We look for the biaxial strain in the (110) plane at which Na3CuO3 (P4_2/mnm) has a mean nearest-neighbour distance of 2.0159 Å (to within 0.0005 Å), using PBEsol in VASP. Runs can be performed at -1.5, -0.75, 0, +0.75 and +1.5 %, but not at any intermediate setting.

A first run at 0 % gives 2.0133 Å. So far the value is too low. We know that stretching a crystal usually moves its atoms apart, so the search continues with +0.75 % and obtains 2.0158 Å. The result falls within the tolerance, and no further runs are needed.